**Strain along [010] under uniaxial stress as a means of setting the uniaxial stress of In5AsP4 (Imm2)**

At which strain along [010] under uniaxial stress does the uniaxial stress of In5AsP4 (Imm2) attain 1.81 GPa, within a tolerance of 0.20 GPa? This question is addressed by PBE+D4 calculations in CP2K. Runs could be performed exclusively at -3, -1.5, +1.5 and +3 %, and no intermediate settings were considered.

An initial calculation at -1.5 % yields -1.27 GPa. The current value is too low. As more stretching needs more tensile stress, the appropriate next setting is +3 %, for which the calculation returned 2.30 GPa. As the target falls between the values at -1.5 % and +3 %, the next calculation is performed at +1.5 %, returning 1.19 GPa. With the target of 1.81 GPa falling between the results for +1.5 % and +3 %, and no further setting available between them, the search ends without a result inside the tolerance. The nearest value, 2.30 GPa, is obtained for +3 %. By linear interpolation, the target would correspond to approximately +2.3 %.